### Finding the biaxial strain in the (100) plane that gives Si2GeO6 (C222) its desired band gap

At which biaxial strain in the (100) plane does the band gap of Si2GeO6 (C222) reach 5.422 eV, within 0.020 eV? Calculations with r2SCAN in the unnamed code are used to answer this question. Within this study, a crystal can be computed at 0, +1.2, +2.4 and +3.6 % only.

The first run, at +2.4 %, gives 5.127 eV.

Too low, then, though one run cannot tell which way to adjust. A second run at +1.2 % produces 5.290 eV.

A linear estimate from the two most recent results points to roughly +0.2 %. The closest setting that can be used is 0 %, and it yields 5.418 eV.

This meets the target within the tolerance, and three runs were needed in all.

For reference, all of the runs discussed so far are collected in the following table, in the sequence in which they were made.

```
strain (%)  band gap (eV)
2.4                 5.127
1.2                 5.290
0                   5.418
```